At what biaxial strain in its plane does the ionisation energy of CdMoSeO6 (single layer) reach 8.725 eV, to within 0.004 eV? Calculations with LDA in GPAW 26.7.0 answer the question. The crystal structures had already been relaxed with r2SCAN before these calculations were made. The choice is limited, as the calculations can be carried out only at -3, -1.5, 0, +1.5 and +3 %.

We begin at +3 %, which yields 8.701 eV. The search began at an extreme setting, and the result came out too low. That leaves settings on one side only. Trying +1.5 % next gives 8.705 eV.

The direction was right but the step too short, so the next run goes further, to -1.5 %, and yields 8.749 eV. On a straight line through the last two points, the target falls at about +0.1 %. The closest setting we can use is 0 %, and it yields 8.723 eV. This falls within the tolerance of the target, and the search ends after four runs.

The full sequence of calculations, as described above, is set out in the table below.

| strain (%) | ionisation energy (eV) |
|---|---|
| 3 | 8.701 |
| 1.5 | 8.705 |
| -1.5 | 8.749 |
| 0 | 8.723 |